## Biaxial strain in the (0001) plane needed for a given volume per atom in Al3Pt2 (P-3m1)

We search for the biaxial strain in the (0001) plane that brings the volume per atom of Al3Pt2 (P-3m1) to 15.772 Å³. The tolerance is 0.060 Å³. All runs use PBEsol in the unnamed plane-wave code. Runs are possible only at -3, -1.5, 0, +1.5 and +3 %.

First run: at 0 %, the value is 15.874 Å³.

The current value is too high. The next setting follows from physics, because stretching a crystal usually gives it more volume. We choose -1.5 %. It yields 15.593 Å³. No setting meets the target. The results for the neighbours -1.5 % and 0 % bracket 15.772 Å³, but both miss the tolerance. The nearest is 0 %, at 15.874 Å³. Linear interpolation puts the target near -0.5 %.